I want the biaxial strain in the (0001) plane that brings the band gap of AlGaB2N4 (P3m1) to 1.97 eV, within 0.07 eV, and I find it through PBEsol calculations in VASP. The workflow only runs at a fixed set of settings, so I can choose among -4.5, -3, -1.5 and 0 % and no other values.

The first run, at −4.5 %, gives 1.45 eV. Run one was made at the extreme setting and fell short of the target. With the remaining settings all on one side, −1.5 % came next. Its result was 2.48 eV. The straight line through the last two results crosses the target at about −3.0 %. At the nearest setting, −3 %, I get 2.01 eV. The search is complete after three runs, as the result falls within the tolerance.

Below is the full list of runs described above, from first to last.

| strain (%) | band gap (eV) |
|---|---|
| −4.5 | 1.45 |
| −1.5 | 2.48 |
| −3 | 2.01 |